We now seek, among 8 films that contain germanium, a crystal with an ionisation energy of 5.9 eV, allowing 0.1 eV. The ionisation energy is obtained with PBEsol+D3 in GPAW 26.7.0 for one candidate after another. All crystal structures were first relaxed with a different method, namely PBEsol, and then used in these calculations.

For each candidate, the band gap is already known from previous calculations, and the table below gathers them.

```
candidate       crystal structure    film  band gap (eV)
Ge2SiN4(010)               P2_1/m   7.6 Å            1.0
Si2GeSnC2(010)                 Cm   6.9 Å            0.2
Ge3N4(0001)                P6_3/m   6.2 Å            1.2
Na2ZnGeO4(010)             C222_1   7.7 Å            2.4
SiGeO4(001)                  P2_1  14.1 Å            3.0
SnGeSiC(11-20)               P3m1   7.4 Å            0.3
MgGeAs2(010)               Pna2_1   8.4 Å            1.1
ZnGeN2(100)                Pna2_1   8.2 Å            1.2
```

Earlier results for films that contain germanium show that those with a larger band gap mostly have a higher ionisation energy. This guides the choice of the next candidate. First we calculate SiGeO4(001), which gives 7.8 eV. This is too high, so the next candidate should have a smaller band gap: Ge3N4(0001), with a band gap of 1.2 eV. It gives 6.1 eV. A linear estimate from the last two results places the target near a band gap of 1.0 eV. The closest candidate left is Ge2SiN4(010), with 1.0 eV. It yields 5.9 eV. This crystal is therefore the one we were looking for.